# Which of the crystals that contain cadmium has the wanted band gap

Which of 8 crystals that contain cadmium has a band gap of 2.18 eV, within 0.04 eV? The band gap is calculated for one candidate at a time, with optB88-vdW in VASP. All structures come from an earlier relaxation with HSE06.

The candidates and their known mean atomic masses are listed below.

\begin{tabular}{lr}
\hline
candidate & mean atomic mass (u) \\
\hline
Mg2CdHg2Te5 (C222) & 120.02 \\
Mg2CdHg2Te5 (C222\_1) & 120.02 \\
Mg5CdSe6 (Cm) & 58.98 \\
CdSe (zinc blende) & 95.69 \\
MgCdSe2 (Cm) & 73.66 \\
CdBr2 (fluorite) & 90.74 \\
CdCu2SiTe4 (I-42m) & 97.25 \\
MgCd2Se3 (Cc) & 81.01 \\
\hline
\end{tabular}

For crystals that contain cadmium, earlier results link the mean atomic mass and the band gap. A higher mean atomic mass mostly means a smaller band gap. The choice of candidates follows this rule. We start with MgCd2Se3, which gives 1.11 eV. Too low. A crystal with a lower mean atomic mass is next. Mg5CdSe6 has 58.98 u and gives 2.15 eV. This matches the target of 2.18 eV. The search stops with this crystal.